Aim: find among 12 crystals of four elements one whose effective electron mass is 0.461 mₑ, within 0.020 mₑ. Candidates are run one by one with LAK in VASP. The geometries used here come from an earlier relaxation with PBEsol.

Values of band gap already calculated for the candidates:

| candidate | structure | band gap (eV) |
|---|---|---|
| InAgGe2O6 | R-3 | 1.57 |
| Lu2ScAlO6 | P4/mmm | 3.18 |
| ZrHfSn2O8 | P-4m2 | 4.09 |
| Mg3TeSeS | Imm2 | 2.85 |
| GaInBP3 | P3m1 | 0.69 |
| SrLa2TiO6 | R32 | 2.47 |
| CsSnI2Br | P4/mmm | 0.35 |
| Ga3In4AsP6 | R3m | 1.07 |
| ZrTiGe2O6 | P4mm | 1.97 |
| HfSi2GeO8 | I-4m2 | 2.49 |
| BaSr2Ti3O9 | P4/mmm | 2.45 |
| AlGaInAs3 | P1 | 1.63 |

Previous results suggest that, for crystals of four elements, the effective electron mass is mostly larger where the band gap is larger. Candidates are picked with this in mind.

The first candidate is AlGaInAs3, and its effective electron mass comes out as 0.094 mₑ. The value falls short, so we pick Mg3TeSeS, with a larger band gap of 2.85 eV. Result: 0.288 mₑ. The last two results, joined by a straight line, point to a band gap of about 3.94 eV. Running ZrHfSn2O8 (4.09 eV), the nearest remaining, gives 0.448 mₑ. That is the one. Three runs in all.